Screening crystals of space group R3 for a target band gap

Among 10 crystals of space group R3, one with a band gap of 3.58 eV, within 0.20 eV, is sought. Calculations use r2SCAN+rVV10 in VASP 6.6.1, one candidate per run. Before the calculations, each structure was relaxed with PBEsol. Known mean atomic mass for all candidates is listed below.

```
candidate  mean atomic mass (u)
HfZn2SnO6                 52.40
Ta3MoO6                   73.48
GePb6C5                  114.66
TiIn3O6                   48.83
ScGa3O6                   35.01
AlGaIn2S6                 51.87
LaFeBi2O6                 70.87
Ga3FeO6                   36.10
FeRuBi2O6                 67.09
Hf3Ge3N8                  61.82
```

In earlier results for crystals of space group R3, the mean atomic mass and the band gap mostly move in opposite directions. A candidate with a higher mean atomic mass is therefore expected to have a smaller band gap.

1. Candidate one, FeRuBi2O6, yields 0.00 eV.
2. The value is too low. ScGa3O6, whose mean atomic mass is lower at 35.01 u, gives 4.01 eV.
3. The last two results, joined by a straight line, point to a mean atomic mass of about 38.45 u. Next is Ga3FeO6 (36.10 u): 1.65 eV.

The results and the guiding rule place the required mean atomic mass between 35.01 u and 36.10 u, for a target of 3.58 eV. No remaining candidate has a mean atomic mass in that range, so the search ends here. The nearest value obtained was 4.01 eV, for ScGa3O6.